The pressure needed for a set band gap of MgCd2S3 (P6_3mc)

Which pressure brings the band gap of MgCd2S3 (P6_3mc) to 2.203 eV within 0.010 eV? r2SCAN runs in VASP decide it. Runs are possible only at 0, 1.5, 3, 4.5 and 6 GPa.

Run 1, at 6 GPa, gives 2.353 eV. Value too high at the extreme setting of the first run. That leaves settings on one side only. Next: 3 GPa, giving 2.255 eV.

A straight line through the last two results points to about 1.4 GPa. 1.5 GPa is the nearest setting and gives 2.198 eV. That meets the target of 2.203 eV within tolerance after three runs. Search complete.